At which pressure does SiC (P6_3mc) have a density of 3.31 g/cm³, within 0.01 g/cm³? To find out, we run PBE calculations in VASP at several settings. Here the available settings are 0, 5, 10 and 15 GPa, and results exist for no others.

We begin at 15 GPa and obtain 3.38 g/cm³. As the value we have is too high, we use the fact that pressure raises the density to decide where to go next. This points to 10 GPa, for which the calculation gives 3.31 g/cm³. That is close enough to the target, and the search is complete after two runs.